Crystals that contain magnesium and their band gaps: finding the one we needed

Among 9 crystals that contain magnesium, we looked for a crystal whose band gap came to 1.76 eV, to within 0.10 eV, running PBE+D3 in GPAW 26.7.0 for one candidate at a time. All the crystal structures had been relaxed beforehand with LDA, and those were the structures the calculations used. The mean atomic mass of every candidate was already known and was listed as follows.

```
candidate	structure	mean atomic mass (u)
Mg2PbSbBr3	P4/mmm	88.2
Mg2PbPBr3	P4/mmm	75.2
Mg2PbAsBr3	P4/mmm	81.5
Mg3SeS2	P-3m1	36.0
MgZnSe2	P6_3mc	61.9
Mg2PbBiBr3	P4/mmm	100.6
MgSnO3	R-3	38.2
MgSiO3	R-3	20.1
Mg2Cd2SeS3	Pmm2	56.1
```

Among crystals that contain magnesium, earlier results showed a higher mean atomic mass mostly going with a smaller band gap, and that guided which candidate we picked.

1. The search began with Mg3SeS2, at 2.07 eV.
2. That was too high, so the next crystal had a higher mean atomic mass. It was MgSnO3, with 38.2 u, and it gave 2.92 eV.
3. MgSnO3 broke the rule of thumb and moved away from the target, so more than mean atomic mass was at play. The search went on. Since the result was above the target, we moved to a higher mean atomic mass and took Mg2Cd2SeS3 (56.1 u), which gave 1.80 eV.

So this crystal was the one, and the search ended.